The question considered here is which of 12 crystals that contain gallium reaches an effective electron mass of 0.547 mₑ to within 0.020 mₑ. Calculations in CP2K 2026.2 with PBE address it, candidate by candidate. Prior to these calculations, the crystal structures were relaxed with PBEsol.

The following table lists the minimum direct gap of the candidates, taken from earlier calculations.

| candidate | minimum direct gap (eV) |
|---|---|
| Ba3TaGa3Si2O14 (P321) | 4.077 |
| Mg2Sc2AlGaO8 (Pm) | 3.771 |
| Y3Sc2GaN6 (P3m1) | 0.904 |
| GaHO2 (Pnma) | 3.646 |
| Y2ScGaN4 (R3m) | 1.360 |
| CrGaO3 (R32) | 2.053 |
| Y2Ga3InN6 (P31m) | 1.289 |
| AlGaIn6N8 (P3m1) | 0.374 |
| MgScGaO4 (R3m) | 3.341 |
| AlGaCu2O4 (P-3m1) | 2.228 |
| YGaO3 (C2/m) | 3.032 |
| Y6ScGaN8 (P2/m) | 0.306 |

The choice of candidates draws on earlier results for crystals that contain gallium, which indicate that a larger minimum direct gap mostly goes together with a larger effective electron mass.

1. Starting with YGaO3, the calculated effective electron mass is 0.394 mₑ.
2. To raise the result, a candidate with a larger minimum direct gap is selected, namely MgScGaO4 (3.341 eV). It yields 0.415 mₑ.
3. This value is too low, so a crystal with a larger minimum direct gap is considered next: GaHO2, whose minimum direct gap is 3.646 eV. It gives 0.299 mₑ.
4. This departs from the rule of thumb: the result for GaHO2 lies further from the target, so factors other than the minimum direct gap must also play a part. Since the result falls short of the target, the next candidate is chosen with a larger minimum direct gap. This is Ba3TaGa3Si2O14, with a minimum direct gap of 4.077 eV, and its calculation yields 0.562 mₑ.

This crystal is therefore the one that was sought, and the search ends after four runs.